This section describes a search for the share of Ge replaced by As that brings the lattice parameter a of Ge (Pm-3m) to 2.7237 Å, within a tolerance of 0.0010 Å. All runs used PBE in GPAW. Only the settings 0, 50, 75 and 100 % are accessible in these calculations.

The search begins at 0 %, with a result of 2.7110 Å. Because the first run was made at an extreme setting and its value came out too low, the search can move in one direction only. With 50 %, the result is 2.7197 Å.

Fitting a straight line to the last two points gives an estimate of about 73 %. The next run is at the nearest available setting, 75 %, and gives 2.7238 Å. This value is close enough to the target of 2.7237 Å, and no further runs are needed.

The table below lists all runs described above, in the order in which they were carried out.

```
share replaced (%)	a (Å)
0	2.7110
50	2.7197
75	2.7238
```